Picking a candidate from crystals that contain palladium by elastic constant C33

The question is which of 12 crystals that contain palladium has an elastic constant C33 of 226.77 GPa, within 6.00 GPa. We calculate the elastic constant C33 one candidate at a time with PBEsol in the unnamed code.

Earlier calculations give the following volume per atom for each candidate.

```
candidate           volume per atom (Å³)
AuPdSn4 (P4/mmm)                  23.499
NiPd2Sn (P4/mmm)                  14.685
Cs4PdPt (R-3m)                    43.451
AgPd (P4/mmm)                     15.507
Pd4SiGe (P4/mmm)                  15.622
BaPd5 (P6/mmm)                    18.704
Pd3Si2 (P-3m1)                    14.776
TaPd8 (I4/mmm)                    14.706
LuPd4P2 (P4_2/mnm)                15.391
ZrPd7As2 (I4/mmm)                 16.123
ZnPdRuPb (P4mm)                   16.044
BaPdSiGe2 (I4mm)                  20.434
```

The choice is guided by earlier results for crystals that contain palladium, where a larger volume per atom usually came with a lower elastic constant C33.

The first candidate is NiPd2Sn, and its elastic constant C33 comes out at 259.10 GPa. Since the value is too high, we try BaPd5, which has a larger volume per atom of 18.704 Å³. Result: 227.33 GPa. This crystal fits the requirement, which wraps up the search after two runs.